### The mean nearest-neighbour distance of ZrC (rock salt) as a function of share of Zr replaced by Ti

The aim is the share of Zr replaced by Ti that brings the mean nearest-neighbour distance of ZrC (rock salt) to 2.315 Å within 0.009 Å. The calculations use PBE in GPAW. Calculations are available only at 0, 25, 50, 75 and 100 %.

The calculation at 0 %, the starting point, gives 2.351 Å. At the extreme setting the first result was too high, which leaves settings on one side only. The next run, at 25 %, gave 2.313 Å. This result lies within the tolerance, which ends the search after two runs. Interpolation between the runs places the exact value of 2.315 Å at about 23.7 %.